The aim here is to find the biaxial strain in the (001) plane for which MgHgS2 (P-4m2) has an in-plane stress of 0.45 GPa, to within 0.09 GPa. Calculations were carried out with SevenNet at the SevenNet-l3i5 level. Runs are available at -2, -1, +1 and +2 % and at no other settings.

A calculation at +2 % gives a value of 0.82 GPa. Because more stretching needs more tensile stress, a result that is too high points towards +1 %. The calculation at that setting gives 0.42 GPa. With the target of 0.45 GPa now matched within the tolerance, the search ends after two runs.